Candidates: 8 crystals of space group Pmm2. The band gap of each is calculated in turn with HSE06@PBE in GPAW 26.7.0 until one reaches 1.79 eV within 0.05 eV. Before these calculations, all structures had been relaxed with r2SCAN+D3(BJ).

Each candidate's mean atomic mass is available in advance, as listed:

<table>
<tr><th>candidate</th><th>mean atomic mass (u)</th></tr>
<tr><td>AlGa2BN4</td><td>29.16</td></tr>
<tr><td>WMo3Se2S6</td><td>68.50</td></tr>
<tr><td>W3MoTe2Se6</td><td>114.71</td></tr>
<tr><td>InB3AsN3</td><td>33.02</td></tr>
<tr><td>W2Se3S</td><td>106.11</td></tr>
<tr><td>WMo3S8</td><td>60.68</td></tr>
<tr><td>Al4B4PN7</td><td>17.51</td></tr>
<tr><td>InB3PN3</td><td>27.53</td></tr>
</table>

Among crystals of space group Pmm2, mean atomic mass and band gap mostly move in opposite directions in earlier results: a higher mean atomic mass goes with a smaller band gap. The search uses this. The first candidate is W2Se3S, with a band gap of 1.34 eV. The result is below the target, so the next candidate has a lower mean atomic mass: WMo3Se2S6, at 68.50 u. It gives 1.35 eV. Since the value falls short of the target, InB3AsN3 is chosen next for its lower mean atomic mass of 33.02 u. Result: 1.62 eV. The last value is too low. Moving to a lower mean atomic mass, the next candidate is AlGa2BN4, with 29.16 u. It gives 3.44 eV. Search closed without a match. The results so far and the search rule place the wanted crystal at a mean atomic mass between 29.16 u and 33.02 u. None of the untried candidates falls in that interval. Closest result: InB3AsN3, at 1.62 eV.